**Tuning the mean nearest-neighbour distance of InFe3O6 (R3) by biaxial strain in the (0001) plane**

Problem: find the biaxial strain in the (0001) plane at which the mean nearest-neighbour distance of InFe3O6 (R3) reaches 1.9575 Å within 0.0020 Å. The mean nearest-neighbour distance is calculated with PBEsol in GPAW. Runs can be performed at -2, -1, 0, +1 and +2 %, and at no other setting.

The first run, at +2 %, gives 1.9669 Å.

It is known that stretching a crystal usually moves its atoms apart. With the present value too high, the next run uses +1 % and gives 1.9584 Å. The deviation from 1.9575 Å is within the tolerance. The search is complete after two runs.